Setting biaxial strain in the (110) plane so that Ba2TaInO6 (P4/mmm) has the wanted band gap

Question: at which biaxial strain in the (110) plane does the band gap of Ba2TaInO6 (P4/mmm) reach 0.486 eV, within 0.007 eV? Answered with PBEsol calculations in the unnamed code. Runs are limited to -1.5, -1, -0.5 and 0 %.

First run at 0 %: 0.623 eV. With the first run at one end of the range and its value too high, there is only one direction left to search. -1 % comes next and yields 0.537 eV.

A straight line through the last two runs reaches the target at about -1.59 %. Nearest available setting: -1.5 %, giving 0.489 eV. This meets the target within the tolerance, and no further runs are needed.